Target: a net spin moment per atom of 0.75 μB within 0.03 μB, among 9 crystals of space group I4mm. Each candidate is calculated in turn with PBEsol in Quantum ESPRESSO. Before these calculations, each structure was relaxed with PBE. The table lists the density of states near the Fermi level of each candidate, as obtained in earlier calculations.

```
candidate  DOS within 0.2 eV of the Fermi level (states/eV per atom)
Fe2Co2Ni3                                                        1.0
CoPdPt                                                           1.0
CoNiCu                                                           0.9
KLaMoO4                                                          0.3
FeCoPt                                                           1.0
CoNiPd                                                           1.1
CoCuPt                                                           0.9
FeNi3Pt                                                          1.3
Fe2Co2Au3                                                        1.0
```

Earlier results for crystals of space group I4mm show that a higher density of states near the Fermi level mostly goes with a larger net spin moment per atom. This guides the choice among the candidates.

For Fe2Co2Au3, the first candidate, the net spin moment per atom is 1.34 μB. Since the value is too high, the search moves to a lower density of states near the Fermi level: CoCuPt (0.9 states/eV per atom), giving 0.73 μB. The value falls inside the tolerance, so the search stops with this crystal.